**Target linear thermal expansion coefficient at 300 K among crystals of space group Pm-3m**

Among 14 crystals of space group Pm-3m, one with a linear thermal expansion coefficient at 300 K of 19.56 ×10⁻⁶/K ± 1.00 ×10⁻⁶/K is to be found. PBEsol calculations in VASP 6.6.1 are made for one candidate at a time. The bulk modulus of each candidate, known from earlier calculations, is listed in the table below.

\begin{tabular}{lr}
\hline
candidate & bulk modulus (GPa) \\
\hline
Y3TlC & 83.63 \\
Y4SbP3 & 82.44 \\
ScRh3B & 218.63 \\
LaRh3B & 186.45 \\
Sc3AlC & 106.39 \\
Y4Se3S & 91.26 \\
HfNb3C4 & 305.85 \\
Sr3CaS4 & 55.14 \\
SrCd3O4 & 126.08 \\
KNa3I4 & 15.66 \\
YPb3S4 & 65.47 \\
HfTi3C4 & 259.03 \\
YRh3B & 202.91 \\
Cs4HF3 & 21.28 \\
\hline
\end{tabular}

Earlier results for crystals of space group Pm-3m show that those with a higher bulk modulus mostly have a smaller linear thermal expansion coefficient at 300 K. This was used to guide the choice of candidates. First, Sc3AlC is tried, giving 7.33 ×10⁻⁶/K. Since the value is too low, a lower bulk modulus is looked for. Cs4HF3 (21.28 GPa) is chosen and gives 38.38 ×10⁻⁶/K. The linear estimate from the last two results is a bulk modulus of about 72.87 GPa. The remaining candidate nearest to that is YPb3S4, at 65.47 GPa, and it gave 19.48 ×10⁻⁶/K. Since the result lies within the tolerance of the target, the search among the crystals is ended here, after three runs.